The task: find the biaxial strain in the (0001) plane at which SiC4 (R3m) has an in-plane stress of 7.47 GPa, to within 1.00 GPa. We compute with GFN1-xTB in tblite. Runs are possible at -2, -1, +1 and +2 %, and at no other setting.

The search begins at -1 %, which gives -7.68 GPa.

We know that more stretching needs more tensile stress. With the current value too low, this points to +1 %, which yields 7.02 GPa. This matches the target 7.47 GPa within the tolerance, so no further run is needed. The search uses two runs.